Target: a volume per atom of 10.15 Å³ for TiC (rock salt), within 0.02 Å³. Calculations with GFN1-xTB in tblite 0.8.0 search over biaxial strain in the (111) plane. Only the settings 0, +1, +2 and +3 % are available for runs.

At 0 %, the result is 9.80 Å³. So far the result is too low, and stretching a crystal usually gives it more volume. The search therefore moves to +1 %: 9.92 Å³. The last two runs, joined by a straight line, point to about +2.9 %. +3 % is the closest available and gives 10.16 Å³. The result lies within tolerance, and the search is complete after three runs.